**The biaxial strain in the (11-20) plane at which AlInAs2 (P3m1) reaches a chosen minimum direct gap**

Problem: find the biaxial strain in the (11-20) plane for which the minimum direct gap of AlInAs2 (P3m1) is 1.443 eV, within 0.007 eV. Method: calculations with HSE06, carried out in VASP. Only the settings -3, -2, -1 and 0 % are available for the runs, so the answer has to be one of these.

The search begins with a run at 0 %, which gives 1.373 eV.

Next comes -1 %, which gives 1.447 eV. It is chosen because the first run, made at the extreme setting, gave a value that was too low, so only settings on the opposite side are left to try. The search is therefore complete after two runs, with the result within the tolerance.